Target: an elastic constant C44 of 46.28 GPa, within 2.00 GPa, among 9 crystals that contain scandium. Each candidate is calculated with PET-OMat-S in UPET, one after the other. Earlier calculations provide the formation energy for the candidates as follows.

| candidate | structure | formation energy (eV/atom) |
|---|---|---|
| Sc2AlInN4 | P3m1 | −1.14 |
| Sc2BiP | P6_3/mmc | −1.08 |
| Sc2V2SiGe | P4mm | −0.63 |
| YSc2Al2N5 | R-3m | −1.51 |
| Y2Sc4GaN7 | R3m | −1.59 |
| ScAlAu | P6_3mc | −0.75 |
| Sc2Ni2SnSe | R3m | −0.79 |
| ScAl2GaN4 | P-42m | −1.19 |
| Sc3Al3Ga2Ir | P-62m | −0.78 |

Among crystals that contain scandium, a higher formation energy mostly goes with a lower elastic constant C44, according to earlier results. This guides the choice of candidates.

The first candidate is Sc2BiP, with an elastic constant C44 of 50.53 GPa. Too high. The next candidate, Sc2Ni2SnSe, has a higher formation energy of −0.79 eV/atom and gives 46.52 GPa. The result is close enough to the target, and the search stops at this crystal.